**Surface energy among films with (001) faces that contain oxygen**

Calculations with rigid-ion Morse in LAMMPS are made, one candidate after another, to find which of 12 films with (001) faces that contain oxygen reaches a surface energy of 2.0 J/m² within 0.1 J/m².

Previous calculations have established the mean nearest-neighbour distance of all candidates. The values are collected in the table that follows.

\begin{tabular}{lrrr}
\hline
candidate & crystal structure & film & mean nearest-neighbour distance (Å) \\
\hline
GeSnO4(001) & P2\_1/c & 10.3 Å & 1.8719 \\
ZrO2(001) & Pnma & 14.5 Å & 2.0414 \\
Ba2ZrO4(001) & I4/mmm & 13.4 Å & 2.3009 \\
SiGeO4(001) & P2\_1/c & 4.7 Å & 1.6082 \\
Al4SiO8(001) & C2/m & 22.1 Å & 1.7256 \\
MgZr2O5(001) & Cmcm & 5.2 Å & 1.9975 \\
LiAlO2(001) & P4\_12\_12 & 4.7 Å & 1.7202 \\
LiScO2(001) & P4\_12\_12 & 9.9 Å & 1.9819 \\
SrCoGe2O6(001) & C2/c & 7.9 Å & 1.8123 \\
CoO(001) & rock salt & 8.4 Å & 2.1158 \\
ZnSnO3(001) & C2/m & 5.8 Å & 1.9545 \\
Mg2ZnO3(001) & C2/m & 5.7 Å & 1.9915 \\
\hline
\end{tabular}

Earlier results for films with (001) faces that contain oxygen show that those with a larger mean nearest-neighbour distance mostly have a lower surface energy. This guides the choice of candidates.

1. The first calculation concerns Mg2ZnO3(001), and the result is 1.6 J/m².
2. The value lies below the target. The search therefore turns to GeSnO4(001), whose mean nearest-neighbour distance of 1.8719 Å is smaller, and obtains 1.9 J/m².

The search thus ends with this crystal, whose value matches the target of 2.0 J/m² within the tolerance.